The aim here is a density of 9.694 g/cm³ for CuAg2Sn (P2_1/m), accurate to 0.010 g/cm³, and the setting to vary is the biaxial strain in the (100) plane. All runs use PET-OMAD-S in UPET. The calculations are limited to a fixed set of settings, namely 0, +1.5, +3 and +4.5 %, and no values in between are available.

A first run at 0 % yields 9.875 g/cm³. The value so far is too high. Since stretching a crystal usually lowers its density, the next setting should lie on the side this indicates, and so we take +1.5 %, which gives 9.798 g/cm³. A straight line through the last two runs reaches the target at about +3.5 %. The nearest available setting is +3 %, and it gives 9.701 g/cm³. That meets the tolerance, and we can stop after three runs.

In order of execution, the runs discussed so far are summarised below.

```
strain (%)  density (g/cm³)
0                     9.875
1.5                   9.798
3                     9.701
```